To find the share of S replaced by Te that gives Cd6SeS5 (Cm) a formation energy of -0.5043 eV/atom within 0.0100 eV/atom, I ran PBEsol calculations in VASP. Runs are possible only at 0, 40, 60, 80 and 100 %.

Run one, at 80 %: -0.4298 eV/atom. The value lies above the target. To learn which way to go, a second run was made at 40 %, giving -0.5050 eV/atom. This meets the target of -0.5043 eV/atom within the tolerance, and the search stops after two runs. Interpolated between the runs, the value -0.5043 eV/atom falls at about 40.4 %.